Calculations with MACE-MPA-0, run in MACE, were set up to find the biaxial strain in the (110) plane at which the mean nearest-neighbour distance of Cu3AsSe4 (I-42m) reached 2.430 Å, give or take 0.001 Å. Only a fixed set of settings was available for the simulations: 0, +0.5, +1 and +1.5 %.

At +1 %, the starting point, the result was 2.427 Å. With the current value too low, the search drew on a basic fact: stretching a crystal usually moves its atoms apart. Following it, the next run was made at +1.5 % and gave 2.430 Å. This result fell within the tolerance, so no further runs were needed. In all, the search took two runs.